### Finding the strain along [1-100] under uniaxial stress at which AlAs (wurtzite) reached a chosen volume per atom

The task was to find the strain along [1-100] under uniaxial stress that brought the volume per atom of AlAs (wurtzite) to 23.619 Å³, within 0.020 Å³. Each run was a PBE calculation done in GPAW. We could only run calculations at -0.75, 0, +0.75 and +1.5 %, so we limited the search to these settings.

At 0 %, the first calculation gave 23.586 Å³. We were too low at this stage. Since stretching a crystal usually gives it more volume, we moved to +1.5 %, on the side that should correct this. That run gave 23.771 Å³. We knew the target lay somewhere between 0 % and +1.5 %. So we ran +0.75 %, between those two settings, and obtained 23.678 Å³. No available setting gave a value within the tolerance. The target of 23.619 Å³ was between the results for 0 % and +0.75 %, and since these two were neighbours, there was nothing left to test between them. We recorded 0 % as the closest, with 23.586 Å³, and noted that a straight line between the two results crossed the target at about +0.27 %.